Calculations with PBEsol in ABINIT were used to locate the biaxial strain in the (110) plane at which the band gap of AlAs (zinc blende) came to 0.97 eV, within 0.02 eV. Only the settings -2.4, -1.6, -0.8 and 0 % were available for the calculations.

A first calculation was performed at 0 % and yielded 1.34 eV. With the first result too high at an end of the available range, all remaining candidates lay on a single side. -0.8 % was tried next and gave 1.24 eV.

Drawing a straight line through the last two points gave an estimate of about -2.96 %. The nearest available setting was -2.4 %, which gave 0.97 eV. The result was accordingly accepted as matching the target of 0.97 eV, and the search was stopped.

The following table records every run described above, in chronological order.

<table>
<tr><th>strain (%)</th><th>band gap (eV)</th></tr>
<tr><td>0</td><td>1.34</td></tr>
<tr><td>-0.8</td><td>1.24</td></tr>
<tr><td>-2.4</td><td>0.97</td></tr>
</table>